Screening crystals that contain aluminium by band gap

Goal: a band gap of 1.65 eV, within 0.10 eV, among 11 crystals that contain aluminium. The band gap comes from PBE calculations in SIESTA, one candidate at a time. The following table gives the known mean atomic mass for every candidate.

```
candidate	structure	mean atomic mass (u)
Al2B2PN3	Amm2	18.57
Zn2Al3GaO8	R-3m	29.24
YAl2BSb4	P3m1	80.09
Al2GaAs2P	Imm2	50.75
AlCoCu2	P4/mmm	53.25
Al5GaN6	P3m1	24.06
TiAl2	Cmmm	33.94
Al3In2BN6	Cm	33.79
Al5Sb2As2P	R3m	55.92
AlGa2P3	Cm	43.23
La2AlRuO6	I4/m	50.19
```

Among crystals that contain aluminium, the mean atomic mass and the band gap have mostly moved in opposite directions in earlier results: where the mean atomic mass is higher, the band gap is usually smaller. The search uses this as a guide.

First candidate: Al5GaN6, with a band gap of 3.44 eV. The result is above the target. I turn to a crystal with a higher mean atomic mass, La2AlRuO6 (50.19 u), which gives 0.00 eV. The last two results, on a straight line, call for a mean atomic mass near 37.66 u. TiAl2 comes closest with 33.94 u and gives 0.00 eV. The result is below the target. I turn to a crystal with a lower mean atomic mass, Zn2Al3GaO8 (29.24 u), which gives 3.42 eV. A linear estimate from the last two results gives a mean atomic mass of about 31.67 u. The closest remaining candidate is Al3In2BN6 (33.79 u). Its result is 1.69 eV. That matches the target of 1.65 eV, and the search stops after five runs.